## Which of the crystals of three elements has the wanted minimum direct gap

There are 14 crystals of three elements to choose from, and the goal is a minimum direct gap of 3.6 eV within 0.1 eV. Candidates are calculated in turn with HSE06 in the unnamed code. Before these calculations, the structures had been relaxed with PBEsol.

The mean atomic mass is already known for every candidate and is listed below.

<table>
<tr><th>candidate</th><th>mean atomic mass (u)</th></tr>
<tr><td>MgZn4Te5 (R3m)</td><td>92.38</td></tr>
<tr><td>Ca3SnO (Pm-3m)</td><td>50.99</td></tr>
<tr><td>InB2N3 (C2/m)</td><td>29.74</td></tr>
<tr><td>GaIn4P5 (R3m)</td><td>68.39</td></tr>
<tr><td>HfTiO4 (P2_1/c)</td><td>48.39</td></tr>
<tr><td>In2AsP (R3m)</td><td>83.88</td></tr>
<tr><td>Ga2InN3 (Imm2)</td><td>49.38</td></tr>
<tr><td>HgCdSe2 (P3m1)</td><td>117.74</td></tr>
<tr><td>MgTiO3 (R3c)</td><td>24.03</td></tr>
<tr><td>AlInO3 (P6_3/mmc)</td><td>37.96</td></tr>
<tr><td>LaTaO4 (P2_1)</td><td>63.98</td></tr>
<tr><td>Si14GeSn (P-42m)</td><td>36.53</td></tr>
<tr><td>ScGaN2 (R-3m)</td><td>35.67</td></tr>
<tr><td>Sc3AlN4 (R-3m)</td><td>27.23</td></tr>
</table>

In earlier results for crystals of three elements, the mean atomic mass and the minimum direct gap mostly move in opposite directions. A higher mean atomic mass therefore points to a smaller minimum direct gap, and that guides the choice.

First up is Si14GeSn. Its minimum direct gap comes out at 0.8 eV. That is too low, so the next pick has a lower mean atomic mass: MgTiO3, with 24.03 u. It gives 5.3 eV. Drawing a straight line through the last two results gives a mean atomic mass of roughly 28.75 u. The closest remaining match is InB2N3 at 29.74 u, with a result of 1.3 eV. Linearly, the last two results point to a mean atomic mass near 26.46 u. The next candidate is Sc3AlN4, whose mean atomic mass of 27.23 u is nearest, and it gives 2.7 eV. No hit this time. The computed values point to a mean atomic mass between 24.03 u and 27.23 u for the crystal we are after, and no remaining candidate sits in that range. Sc3AlN4 came closest with 2.7 eV.